**Finding the strain along [010] under uniaxial stress that gives TaBiSe2S2 (Cm) the wanted density**

Our question is this: which strain along [010] under uniaxial stress brings the density of TaBiSe2S2 (Cm) to 6.948 g/cm³, to within 0.010 g/cm³? To find out, we run calculations with PBE+D3(BJ) in VASP. We can only run the calculations at the following settings: -3, -1.5, 0, +1.5 and +3 %. Values in between are not available.

The calculation at 0 % comes first and gives 7.054 g/cm³. Our result is too high, so we need to move the setting. We know that stretching a crystal usually lowers its density. That points us to +1.5 %, which gives 6.999 g/cm³. If we draw a straight line through the last two results, it hits the target at about +2.9 %. We run the nearest available setting, +3 %, and get 6.950 g/cm³. This falls within the tolerance, so the search is finished.